My question here is which of 12 crystals of three elements reaches a formation energy of -1.61 eV/atom, with a tolerance of 0.09 eV/atom. I answered it by calculating candidates one after another with PBE+U in VASP 6.6.1.

The table below gives the volume per atom for each candidate, as obtained in earlier calculations.

| candidate | structure | volume per atom (Å³) |
|---|---|---|
| V2Cr4O13 | Fmmm | 11.65 |
| GdMg8In4 | C2/m | 23.86 |
| GdFe6Sn6 | P6/mmm | 17.68 |
| Fe3WO6 | P-1 | 11.98 |
| Gd2Zr3Ge3 | Amm2 | 22.14 |
| Rb3NiF5 | P4/mbm | 20.33 |
| Ca4Cr7O16 | Fmm2 | 16.71 |
| Cs2Co3O4 | C2/c | 17.27 |
| MnSn2O4 | spinel | 14.94 |
| SrFe5O8 | P4/m | 14.82 |
| Gd15Al4Ga | R3 | 28.91 |
| EuAsP9 | Cmc2_1 | 22.39 |

Earlier results for crystals of three elements show that those with a larger volume per atom mostly have a higher formation energy. I use this to guide the choice of the next candidate. A first calculation, for SrFe5O8, gives -1.72 eV/atom. As the value is too low, I went on to MnSn2O4, whose volume per atom of 14.94 Å³ is larger. The calculation gives -1.66 eV/atom. I stop here, since this crystal meets the target of -1.61 eV/atom.